Search among sheets that contain gallium for a given minimum direct gap

Task: find, among 8 sheets that contain gallium, a crystal whose minimum direct gap is 2.52 eV (tolerance 0.04 eV). Method: MS2, program: GPAW 26.7.0, one candidate per run. The following table lists the mean nearest-neighbour distance of each candidate, known from earlier calculations.

```json
[
  {"candidate": "Ga2SeS", "mean nearest-neighbour distance (Å)": 2.409},
  {"candidate": "GaSbSe3", "mean nearest-neighbour distance (Å)": 2.664},
  {"candidate": "GaIn3Se4", "mean nearest-neighbour distance (Å)": 2.571},
  {"candidate": "GaIn3Te4", "mean nearest-neighbour distance (Å)": 2.714},
  {"candidate": "GaInTe2", "mean nearest-neighbour distance (Å)": 2.673},
  {"candidate": "GaInSe2", "mean nearest-neighbour distance (Å)": 2.555},
  {"candidate": "GaSe", "mean nearest-neighbour distance (Å)": 2.456},
  {"candidate": "GaIn3S4", "mean nearest-neighbour distance (Å)": 2.452}
]
```

Earlier results for sheets that contain gallium show that those with a larger mean nearest-neighbour distance mostly have a smaller minimum direct gap. This guides the choice of the next candidate.

1. First candidate: GaIn3Se4, with 2.07 eV.
2. Too low, so a smaller mean nearest-neighbour distance is chosen: Ga2SeS, at 2.409 Å. Result: 2.65 eV.
3. A line through the last two points meets the target at a mean nearest-neighbour distance of about 2.445 Å. GaIn3S4, with 2.452 Å, lies closest and yields 2.38 eV.

After three runs, the search stops here. The rule and the results so far place the mean nearest-neighbour distance of the wanted crystal between 2.409 Å and 2.452 Å. No untried candidate has a mean nearest-neighbour distance in that range. The closest value came from Ga2SeS, with 2.65 eV.